The question is which of 12 crystals of four elements has a formation energy of -1.21 eV/atom, within 0.10 eV/atom. We calculate the formation energy with PBE in SIESTA, one candidate at a time.

From earlier calculations, we already know the volume per atom of each candidate:

| candidate | volume per atom (Å³) |
|---|---|
| LiNiPO4 (R-3) | 11.31 |
| AlGaSbAs (Pmm2) | 27.22 |
| TiNbMoN3 (Imm2) | 10.27 |
| Hf2Nb3CN4 (Cm) | 11.46 |
| BaSr2Zr3O9 (Cmmm) | 14.76 |
| AlIn2AsP2 (I-4m2) | 25.61 |
| NiIrSiGe (Pmn2_1) | 14.36 |
| Sr2ZrSnO6 (Fm-3m) | 14.35 |
| La2ZnNiSe6 (R-3) | 23.65 |
| La3Rh3SnSb2 (Amm2) | 23.57 |
| TaNb2CN2 (P-6m2) | 11.18 |
| ZrHf2Ti2N5 (Cm) | 11.14 |

The choice is guided by earlier results for crystals of four elements, in which a larger volume per atom mostly came with a higher formation energy. Let's begin with NiIrSiGe. Its formation energy is -0.45 eV/atom. The result is above the target, so we pick a crystal with a smaller volume per atom, namely TiNbMoN3 at 10.27 Å³, and get -1.21 eV/atom. That meets the target of -1.21 eV/atom within the tolerance, so this crystal is the answer. The search took two runs.